Setting the volume per atom of Na (bcc) through adjustment of the biaxial strain in the (110) plane

For Na (bcc), the biaxial strain in the (110) plane is sought at which the volume per atom equals 34.583 Å³ within 0.030 Å³. The search uses rVV10 as implemented in VASP. The set of permitted settings is limited to -1, -0.5, 0, +0.5 and +1 %, and any run must use one of these.

At +0.5 %, the starting point, the result is 34.848 Å³. The value so far is too high. Since stretching a crystal usually gives it more volume, the next setting lies on the side this indicates, and −0.5 % gives 34.589 Å³. The target is reached to within tolerance, and the search ends.